Which of 11 films that contain nitrogen has a work function of 2.681 eV, within 0.070 eV? We calculate the work function of one candidate at a time with PBEsol in VASP.

Each candidate's mean nearest-neighbour distance comes from earlier calculations and appears in the table below.

| candidate | crystal structure | film | mean nearest-neighbour distance (Å) |
|---|---|---|---|
| WMoN2(11-20) | P-6m2 | 5.7 Å | 2.0774 |
| YAl2GaN4(010) | C2/m | 4.6 Å | 2.0072 |
| RuMoN2(11-20) | P6_3/mmc | 5.7 Å | 2.0198 |
| HfTi4N5(010) | Immm | 6.4 Å | 2.0686 |
| HfMoN2(11-20) | P-6m2 | 6.0 Å | 2.0630 |
| Zr5C2N3(100) | C2/m | 7.3 Å | 2.1728 |
| TaNbCN(11-20) | R-3m | 4.7 Å | 2.1378 |
| ZrTi2CN2(110) | I4/mmm | 8.8 Å | 2.0706 |
| Ba4Ca6N5(11-20) | – | 9 Å, Ba at the surface | 2.3426 |
| Sc4InN5(100) | C2/m | 18.4 Å | 2.1457 |
| ZrHfCN(11-20) | P3m1 | 8.0 Å | 2.1674 |

The search draws on a trend in earlier results for films that contain nitrogen. Those with a larger mean nearest-neighbour distance mostly show a smaller work function.

1. The first candidate is Sc4InN5(100), and its work function comes out at 3.394 eV.
2. Too high. We turn to Zr5C2N3(100), whose mean nearest-neighbour distance is larger at 2.1728 Å, and obtain 2.712 eV.

The result meets the target of 2.681 eV, so this crystal is the answer.